Finding a crystal with a set density among crystals of space group P-3m1 that contain sulfur

Which of 10 crystals of space group P-3m1 that contain sulfur has a density of 8.199 g/cm³, within 0.200 g/cm³? Candidates are calculated one at a time, using optB88-vdW in SIESTA 5.4.2.

Each candidate's mean atomic mass is listed below. No calculation is needed for it.

```
candidate  mean atomic mass (u)
K3NaS2O8                   23.7
CdZnS2                     60.5
TiSnS4                     49.1
Ga2Ge2S5                   49.4
Mo4SeS                     82.5
ZrTiS4                     44.6
HfSeS                      96.5
Sb4SeS                     99.7
Sb2S3                      67.9
Bi4SeS                    157.8
```

The choice is guided by earlier results for crystals of space group P-3m1 that contain sulfur. There, a higher mean atomic mass usually means a higher density. ZrTiS4 is calculated first. It gives 3.529 g/cm³. The result falls short of the target. So the search moves to a higher mean atomic mass, picking Bi4SeS (157.8 u). The result is 8.396 g/cm³. This crystal fits the requirement. No further candidates are needed.